**Finding the biaxial strain in its plane that gives In2SeS (single layer) a chosen band gap**

The question here is at which biaxial strain in its plane the band gap of In2SeS (single layer) reaches 2.0 eV, within 0.1 eV. We answer it with HSE06@PBE calculations in GPAW 26.7.0. The atomic positions and cell shapes were relaxed in advance, using PBEsol. The available settings are limited to -1.5, 0, +1.5 and +3 %.

Starting at 0 %, the result is 2.6 eV. Too high so far. To see which way the value moves, we make a second run at +3 %, which gives 2.0 eV. The result falls within the tolerance, so the search is finished after two runs.